# Searching niobium-doped crystals for a target maximum gap near the Fermi level

Out of 10 niobium-doped crystals, we want one whose maximum gap near the Fermi level comes to 1.185 eV, with a tolerance of 0.100 eV. The maximum gap near the Fermi level is computed with r2SCAN+rVV10 in the unnamed code, one candidate after another. Earlier calculations give the distance to the site's neighbours for each of the candidates, as listed below.

| candidate | crystal structure | defect | mean distance to neighbours (Å) |
|---|---|---|---|
| Sr3V2O8 | R-3m | Nb-doped, cell of 26 atoms | 1.83 |
| TiSn3S8 | R-3m | Nb-doped, cell of 48 atoms | 2.48 |
| ZnGeAs2 | I-42d | Nb-doped, cell of 40 atoms | 2.50 |
| Y2O3 | C2/m | Nb-doped, cell of 30 atoms | 2.30 |
| CaF2 | fluorite | Nb-doped, cell of 24 atoms | 2.31 |
| Ag2WSe4 | – | Nb-doped, sheet, cell of 28 atoms | 2.44 |
| Ti2GaPt2Sb | I-42d | Nb-doped, cell of 24 atoms | 2.89 |
| InP | wurtzite | Nb-doped, cell of 36 atoms | 2.47 |
| GaCuSe2 | I-42d | Nb-doped, cell of 40 atoms | 2.49 |
| MnSnO3 | R-3 | Nb-doped, cell of 40 atoms | 2.06 |

For niobium-doped crystals, earlier results suggest that the distance to the site's neighbours and the maximum gap near the Fermi level move in opposite directions: a larger distance to the site's neighbours mostly means a smaller maximum gap near the Fermi level. The choice of candidate follows this rule.

For Nb-doped CaF2, the first crystal we try, the result is 6.284 eV. That is too high, so we move to a crystal with a larger distance to the site's neighbours: Nb-doped Ti2GaPt2Sb, at 2.89 Å. It gives 0.911 eV. The value is below the target, so we go to a smaller distance to the site's neighbours. Nb-doped ZnGeAs2, with 2.50 Å, gives 0.597 eV. The result for Nb-doped ZnGeAs2 breaks the rule of thumb, a reminder that the distance to the site's neighbours is not the only factor. The search continues. To bring the result up, we choose Nb-doped Ag2WSe4, whose distance to the site's neighbours of 2.44 Å is smaller. Its result is 1.219 eV. That matches the target within the tolerance, and the search ends with this crystal.